This search goes through 11 films that contain oxygen for an electron affinity of 3.723 eV, within 0.100 eV. BLYP calculations in VASP treat one candidate at a time. Before these calculations, each structure was relaxed with PBEsol.

From earlier calculations, the band gap is known for every candidate:

| candidate | crystal structure | film | band gap (eV) |
|---|---|---|---|
| ZrGeO4(001) | I4_1/a | 10.5 Å | 3.89 |
| MgTiO3(0001) | R-3 | 9.2 Å | 3.62 |
| HfO2(100) | – | 7 Å, O at the surface | 3.65 |
| YNbO4(001) | P2/c | 10.5 Å | 3.50 |
| BiVO4(001) | I4_1/a | 11.6 Å | 2.14 |
| Ta2O5(010) | Cmmm | 19.5 Å | 0.96 |
| La2MgTiO6(010) | P2_1/c | 11.1 Å | 2.91 |
| AlInCdO4(11-20) | R3m | 8.3 Å | 1.32 |
| HfSiO4(010) | Cmmm | 13.0 Å | 1.55 |
| ZrTiO4(100) | I-4m2 | 7.8 Å | 3.01 |
| ZrO2(010) | Pnma | 8.0 Å | 4.57 |

Earlier results for films that contain oxygen suggest that a larger band gap usually comes with a smaller electron affinity. The search uses this.

For MgTiO3(0001), the first candidate, the electron affinity comes out as 2.184 eV. The result falls short of the target, so a crystal with a smaller band gap follows. HfSiO4(010), with 1.55 eV, gives 5.499 eV. A straight line through the last two results puts the target at a band gap of about 2.66 eV. La2MgTiO6(010) comes nearest among those left, at 2.91 eV, and gives 2.688 eV. A linear estimate from the last two results gives a band gap of about 2.41 eV. The closest remaining candidate is BiVO4(001), with 2.14 eV. It gives 4.893 eV. The search for 3.723 eV ends without a match. Results so far and the search rule point to a band gap between 2.14 eV and 2.91 eV. None of the remaining candidates lies there. Of all four runs, the one for La2MgTiO6(010) came closest, at 2.688 eV.